### A prescribed band gap for ZrWO5 (Pmm2) and the pressure required to reach it

The pressure at which the band gap of ZrWO5 (Pmm2) attains 2.62 eV, to within 0.03 eV, is to be determined. For this purpose, calculations are carried out with HSE06@PBE using GPAW. The geometries had been obtained in advance by relaxation with PBE. The settings open to calculation are restricted to 0, 5, 10 and 20 GPa.

At 0 GPa, the first run yields 2.90 eV. A value that is too high was obtained in the first run, which used the end point of the range of settings. The remaining settings all lie on one side of it, and 10 GPa is taken next. It gives 2.53 eV. Since the target falls between the values obtained at 0 GPa and 10 GPa, a run at 5 GPa, which lies between these settings, follows. The result is 2.62 eV. Since this falls within the tolerance, the search is complete, three runs having been made.

A summary of every run described so far is provided below, with the runs listed in the order in which they were made.

| pressure (GPa) | band gap (eV) |
|---|---|
| 0 | 2.90 |
| 10 | 2.53 |
| 5 | 2.62 |